**A target band gap among crystals that contain nitrogen**

Here the search runs over 10 crystals that contain nitrogen. The aim is a band gap of 0.358 eV, within 0.030 eV, and each candidate is calculated separately with PBEsol in FLEUR MaX-R8.1. Before these calculations were made, the structures were relaxed with PBE, a different method. For every candidate the mean atomic mass is already known, and the table below lists it.

```
candidate	structure	mean atomic mass (u)
ScAl6InN8	R-3m	27
ZrHfMo2N4	P-6m2	65
ZrHfNbN3	P3m1	67
Y3GaN4	P-43m	49
MoN	NiAs type	55
Y2Sc3InN6	Cm	43
TaNbN2	P4/mmm	75
InBN2	P3m1	38
TaNbN2	Pmm2	75
Sc8AlInN10	R-3m	32
```

For crystals that contain nitrogen, previous results indicate that the mean atomic mass and the band gap tend to move in opposite directions, those with a higher mean atomic mass mostly having a smaller band gap. We use this to pick candidates. For ZrHfNbN3, the first candidate, the calculation gives a band gap of 0.000 eV. This is too low, so the next candidate should have a lower mean atomic mass: MoN, with a mean atomic mass of 55 u. It gives 0.000 eV. The value falls short, so we pick Y2Sc3InN6, whose mean atomic mass is lower at 43 u. It yields 0.553 eV. Joining the last two results by a straight line, we expect the target at a mean atomic mass of about 47 u. Among those left, Y3GaN4 (49 u) is nearest and gives 0.357 eV. Its result lies within the tolerance of the target, so this is the crystal sought, found after four runs.